For NaBr (rock salt), we look for the biaxial strain in the (001) plane that brings the band gap to 3.931 eV, allowing a deviation of 0.010 eV, and we do so by running PBEsol calculations in SIESTA. The calculations, however, can be carried out only at 0, +1.5, +3 and +4.5 %, so any answer has to come from among these settings.

The first run, at 0 %, gives 4.150 eV. The first run was made at one end of the range of settings, and its value came out too high. Only settings on one side of it are left to try, so we turn next to +3 %, which gives 4.000 eV. A linear estimate from the last two runs places the target near +4.4 %. The nearest setting we can use is +4.5 %, and there the calculation gives 3.934 eV. That falls within the tolerance, so no further runs are needed, and the search is complete after three runs.